### Thorium vacancies: locating a crystal by its defect formation energy

Target: defect formation energy equal to 3.0 eV within 0.2 eV, among 9 thorium vacancies. Method PET-OMat-S, code UPET, one candidate per run.

The maximum shift of a host atom of each candidate is known from earlier calculations:

| candidate | crystal structure | defect | max. shift of a host atom (Å) |
|---|---|---|---|
| ThRu3B2 | P6/mmm | Th vacancy, cell of 35 atoms | 0.533 |
| ThNi2 | cubic Laves | Th vacancy, cell of 23 atoms | 0.721 |
| ThRu2Ge2 | I4/mmm | Th vacancy, cell of 24 atoms | 0.079 |
| ThSbTe | P4/nmm | Th vacancy, cell of 23 atoms | 0.080 |
| Th2Ni17 | P6_3/mmc | Th vacancy (20-fold site), cell of 37 atoms | 0.043 |
| Th2CeO6 | Immm | Th vacancy, cell of 35 atoms | 0.163 |
| Th3HfPd12 | P-3m1 | Th vacancy (site 1 of 2), cell of 31 atoms | 0.260 |
| ThCl4 | I4_1/amd | Th vacancy, cell of 29 atoms | 0.598 |
| ThAl2Au2 | P4/nmm | Th vacancy, cell of 29 atoms | 0.058 |

Earlier results for thorium vacancies show that those with a larger maximum shift of a host atom mostly have a lower defect formation energy. That guides the choice here.

The Th vacancy in ThNi2 first: -1.5 eV. That is below target. Next is the Th vacancy in ThRu3B2, with a smaller maximum shift of a host atom of 0.533 Å. Result: 2.6 eV. Since the value is too low, a smaller maximum shift of a host atom is needed. The Th vacancy in Th3HfPd12, with 0.260 Å, gives 4.5 eV. Nothing found. Going by the data collected and the rule the search follows, the window for maximum shift of a host atom is 0.260 Å to 0.533 Å, and no remaining candidate sits inside it. The nearest value came from the Th vacancy in ThRu3B2: 2.6 eV.